## Finding the strain along [0001] under uniaxial stress that gives W3Mo5N8 (P-6m2) a target mean nearest-neighbour distance

This search asks which strain along [0001] under uniaxial stress gives W3Mo5N8 (P-6m2) a mean nearest-neighbour distance of 2.162 Å, within 0.001 Å. The calculations are done with r2SCAN in VASP 6.6.1. Runs can be done at -0.75, 0, +0.75 and +1.5 %, but not at any setting in between or beyond.

Our starting point is 0 %, which gives 2.159 Å.

So far the value is too low. Since stretching a crystal usually moves its atoms apart, the next setting to try is +0.75 %, which gives 2.162 Å.

This lies within the tolerance, and we stop here after two runs.